At which share of P replaced by As does the mean nearest-neighbour distance of InP (zinc blende) reach 2.579 Å, within 0.005 Å? Calculations with SevenNet-l3i5 in SevenNet answer this. We can compute the crystal only at 0, 25, 50, 75 and 100 %.

A first calculation at 25 % yields 2.598 Å. This exceeds the target. A second setting, 50 %, tells us more: it gives 2.617 Å. A straight line through the last two runs reaches the target at about 0 %. The nearest available setting is 0 %, and it gives 2.579 Å. That meets the target of 2.579 Å within the tolerance, so no further runs are needed.